### Finding the strain along [010] under uniaxial stress that gives CoWP (Pnma) the volume per atom we want

Which strain along [010] under uniaxial stress gives CoWP (Pnma) a volume per atom of 11.96 Å³, to within 0.01 Å³? We find out by calculating with PBEsol in VASP 6.6.1. We can only run calculations at 0, +1, +2 and +3 %, so those are the settings we have to work with.

Our first try is at 0 %, and it comes out at 11.86 Å³. Right now we are too low. Here the physics helps: stretching a crystal usually gives it more volume. That points us to +2 %, which gives 11.95 Å³. That is within the tolerance, so we stop here after two runs.